The task is to find the pressure that brings the minimum direct gap of Cs2TiCl6 (Fm-3m) to 2.253 eV within 0.008 eV. I use PBE in CP2K 2026.2 for each run. The structures used here had already been relaxed with r2SCAN. For the calculations, I am limited to 0, 2, 4 and 6 GPa.

At 0 GPa I obtain 2.276 eV.

Starting from the extreme setting gave a value that is too high, so I move inward to 2 GPa. The result is 2.235 eV. Since 0 GPa and 2 GPa are adjacent settings whose results straddle the target of 2.253 eV, and both fall outside the tolerance, no setting succeeds. I report 2 GPa as the closest, with 2.235 eV, and an interpolated estimate of about 1.1 GPa.